Let me now determine at which strain along [0001] under uniaxial stress the mean nearest-neighbour distance of Si3Ge7 (R3m) equals 2.4234 Å to within 0.0010 Å. I calculate it with Tersoff, running LAMMPS. I can only run the calculation at 0, +1.5, +3 and +4.5 %, so I will restrict the search to these settings.

To start, I take +4.5 % and get 2.4277 Å.

Since the value is too high and stretching a crystal usually moves its atoms apart, I shift to +1.5 %. The result there is 2.4139 Å.

The linear estimate from the last two runs is about +3.6 %. The nearest setting I can use is +3 %, and there I obtain 2.4207 Å.

Between +3 % and +4.5 % there is no further setting to try, and the target 2.4234 Å lies between their results. Neither result is within the tolerance. I take +3 % as the closest, giving 2.4207 Å, and estimate by a straight line that +3.6 % would hit the target.